For ZrSiC2 (P3m1), I searched for the biaxial strain in the (0001) plane that gives a mean nearest-neighbour distance of 1.9925 Å within 0.0008 Å, using calculations with r2SCAN in the unnamed plane-wave code. Runs were possible only at -1.6, -0.8, 0, +0.8 and +1.6 %, so I had to choose from these values.

My first run, at 0 %, gave 1.9853 Å. Because stretching a crystal usually moves its atoms apart, and my value was too low, I tried +1.6 % next and obtained 1.9930 Å. Since this lies within the tolerance, I took it as the final result and stopped. Between the runs, the value should pass exactly 1.9925 Å at about +1.496 %, according to an interpolation.